Which biaxial strain in the (110) plane brings SrF2 (fluorite) to the wanted in-plane stress

Here is how I looked for the biaxial strain in the (110) plane that brings the in-plane stress of SrF2 (fluorite) to -2.57 GPa, within 0.30 GPa. All runs used PBE+D3(BJ)+SOC in SIESTA. Only -2, -1, +1 and +2 % are available as settings for these runs.

The run at +1 % came first, with 1.31 GPa. With the current value too high, and given that more stretching needs more tensile stress, the sensible next step was -1 %. It produced -1.33 GPa.

Going by a straight line through the last two points, about -1.9 % should hit the target. The nearest setting, -2 %, gave -2.75 GPa. With that, the target of -2.57 GPa is met within the tolerance, and the search is done.

All of the runs above are collected here in the order I ran them.

```
strain (%)  in-plane stress (GPa)
1                            1.31
-1                          -1.33
-2                          -2.75
```